The density of SnO2 (rutile) depends on the strain along [110] under uniaxial stress. Using HISS in the unnamed code, we search for the setting that brings it to 7.13 g/cm³, within 0.01 g/cm³. The setup permits calculations at -0.8, 0, +0.8 and +1.6 %, and no other values can be chosen.

A first calculation is made at 0 %. The result is 7.09 g/cm³.

The value obtained so far is too low. Since stretching a crystal usually lowers its density, the next run uses −0.8 %, which gives 7.13 g/cm³. The result falls within the tolerance, and the search stops after two runs.